I want to know at which pressure the lattice parameter a of CaIrS2O (Cmcm) comes to 3.5545 Å, within 0.0020 Å. To find out, I run r2SCAN calculations in VASP 6.6.1. I can only run the calculation at the following settings: 0, 2.5, 5, 7.5 and 10 GPa.

I start with a run at 0 GPa and obtain 3.6034 Å. My result is too high at this point. Since pressure usually shortens the lattice parameters, the next setting should be 2.5 GPa. It gives 3.5886 Å. The linear estimate from the last two runs puts the target at about 8.3 GPa. The nearest setting I can use is 7.5 GPa, and there I get 3.5640 Å. A straight line through the last two runs reaches the target at about 9.4 GPa. The nearest setting available is 10 GPa, which gives 3.5536 Å. The result is close enough to the target, so I end the search after four runs.